Targeting a prescribed minimum direct gap of ScGaIn2N4 (I-4) via the biaxial strain in the (100) plane

We determine the biaxial strain in the (100) plane at which the minimum direct gap of ScGaIn2N4 (I-4) reaches 1.457 eV within 0.006 eV, using PBEsol calculations in VASP. Calculations are available only at the following settings: 0, +0.8, +1.6 and +2.4 %.

The first setting, 0 %, yields 1.585 eV. With the first result, obtained at the end of the range, exceeding the target, the remaining candidates all lie on one side. +0.8 % follows and yields 1.572 eV. The target is not yet reached, though the direction is correct. At +1.6 % the result is 1.516 eV. A linear fit to the two most recent results places the target near +2.44 %. At +2.4 %, the nearest setting available, the result is 1.460 eV. This lies within the tolerance, and the search ends.